### ZnSnO3 (R3c): setting the minimum direct gap by strain along [0001] under uniaxial stress

The question is which strain along [0001] under uniaxial stress brings the minimum direct gap of ZnSnO3 (R3c) to 1.92 eV, within 0.01 eV. Calculations with r2SCAN in the unnamed plane-wave code answer it. The set of possible settings is limited to 0, +0.75, +1.5 and +2.25 %.

First setting: 0 %. Result: 2.00 eV. The first setting lay at the edge of the range. The resulting value was too high. The search could only continue in one direction. It continued with +0.75 %. The value there is 1.96 eV.

The linear estimate from the last two runs is about +1.50 %. The closest setting on offer is +1.5 %. The result is 1.93 eV. This is within the tolerance. The search ends.